Using MACE 0.3.16 with MACE-MPA-0, we vary the share of Cd replaced by Zn for Cd3Se2S (R3) until its volume per atom comes to 28.7 Å³, within 0.3 Å³. Runs are possible only at 0, 16.7, 66.7, 83.3 and 100 %, so the answer is limited to these settings.

Starting from 16.7 %, the calculation returns 27.7 Å³. The first value is too low, and one point gives no direction. The run at 83.3 % returns 23.5 Å³. Drawing a straight line through the last two points gives about 1 %. The nearest setting we can use, 0 %, yields 28.9 Å³. The result is close enough to 28.7 Å³, and no further runs are needed.